# Searching crystals that contain oxygen for a given band gap

The search covers 12 crystals that contain oxygen, looking for a band gap of 1.9 eV give or take 0.2 eV. Each candidate is calculated in turn, with PW91 in ABINIT 10.8.3. Relaxation of the structures was done first, with PBEsol.

The mean atomic mass of each candidate is already known and is listed below.

| candidate | structure | mean atomic mass (u) |
|---|---|---|
| Zr2SnO3 | P-6m2 | 58.19 |
| ZrTiO4 | I-4m2 | 33.85 |
| ZnIn4CdO8 | F-43m | 54.65 |
| Ba2TiSnO6 | P4/mmm | 53.72 |
| Na4SiO4 | P-1 | 20.45 |
| Li2Si2O5 | Ccc2 | 16.67 |
| Si2GeO6 | C222 | 24.98 |
| PbTiO3 | P4mm | 60.61 |
| LiNbO3 | R-3c | 29.57 |
| NaNbO3 | R3m | 32.78 |
| HfWO5 | Pmc2_1 | 63.19 |
| CoBiO3 | P4mm | 63.18 |

Earlier results suggest a rule for crystals that contain oxygen. Those with a higher mean atomic mass mostly show a smaller band gap, and the next candidate is picked accordingly.

Starting with Zr2SnO3, the result is 0.0 eV. Since the value is too low, ZrTiO4 is chosen for its lower mean atomic mass of 33.85 u. Its result is 2.3 eV. Since the value is too high, Ba2TiSnO6 is chosen for its higher mean atomic mass of 53.72 u. Its result is 1.9 eV. The crystal matches the target of 1.9 eV, so no further crystals need checking.